At which strain along [100] under uniaxial stress does CuAuSn8 (C222) have a volume per atom of 25.556 Å³, within 0.010 Å³? The calculations below, done with MACE-MPA-0 in MACE 0.3.16, answer this. Runs are possible only at -2, -1, 0, +1 and +2 %.

The first run, at 0 %, gives 25.426 Å³.

The value so far is too low. Since stretching a crystal usually gives it more volume, the next run was +2 %, which gave 25.550 Å³. This meets the target of 25.556 Å³ within the tolerance, and the search stops after two runs.